Which of 16 films with (10-10) faces has a surface energy of 1.1 J/m², within 0.1 J/m²? We answer this by calculating the surface energy of one candidate after another with PBEsol in Quantum ESPRESSO 7.5.

Earlier calculations provide the mean nearest-neighbour distance of each candidate, listed as follows.

| candidate | crystal structure | film | mean nearest-neighbour distance (Å) |
|---|---|---|---|
| NbC(10-10) | NiAs type | 10.7 Å | 2.1797 |
| Pb(10-10) | hcp | 17.9 Å | 3.3739 |
| Ni2Ge(10-10) | P6_3/mmc | 6.9 Å | 2.3389 |
| Zr2CN(10-10) | R-3m | 4.7 Å | 2.1108 |
| BaCl2(10-10) | P-62m | 6.9 Å | 2.9802 |
| Ti4Al2CN(10-10) | P-3m1 | 13.0 Å | 2.2323 |
| BN(10-10) | wurtzite | 11.0 Å | 1.5095 |
| V2C(10-10) | CdI2 type | 7.5 Å | 1.9739 |
| RhPb(10-10) | P6/mmm | 13.1 Å | 2.7188 |
| SiO2(10-10) | P3_121 | 10.0 Å | 1.5998 |
| Zn2SeS(10-10) | P6_3mc | 16.8 Å | 2.3181 |
| MnPdTe2(10-10) | P-3m1 | 14.3 Å | 2.7435 |
| MnFeTe2(10-10) | P-3m1 | 7.0 Å | 2.5370 |
| MgZn5O6(10-10) | P31m | 14.6 Å | 1.9396 |
| Ta2NbC3(10-10) | P-3m1 | 5.4 Å | 2.0392 |
| LaZnNi(10-10) | P-62m | 6.2 Å | 2.6374 |

Earlier results for films with (10-10) faces show that those with a larger mean nearest-neighbour distance mostly have a lower surface energy. This guides the choice of candidates.

1. The first candidate is NbC(10-10), with a calculated surface energy of 2.9 J/m².
2. This is above the target, so a crystal with a larger mean nearest-neighbour distance is next: BaCl2(10-10), with 2.9802 Å. It gives 0.3 J/m².
3. The linear estimate from the last two results places the target near a mean nearest-neighbour distance of 2.7339 Å. The closest remaining candidate is MnPdTe2(10-10), at 2.7435 Å, which yields 0.6 J/m².
4. From the last two results, a linear estimate suggests a mean nearest-neighbour distance of about 2.3490 Å. Among the remaining crystals, Ni2Ge(10-10) (2.3389 Å) is closest, and its value is 1.9 J/m².
5. Linear estimation from the last two results points to a mean nearest-neighbour distance of about 2.5879 Å. We take LaZnNi(10-10), whose mean nearest-neighbour distance of 2.6374 Å is the closest available, and obtain 1.3 J/m².
6. A straight line through the last two results puts the target at a mean nearest-neighbour distance of about 2.7369 Å. Of the remaining candidates, RhPb(10-10) comes nearest (2.7188 Å), and it gives 1.1 J/m².

This crystal meets the target, and no further candidates are examined.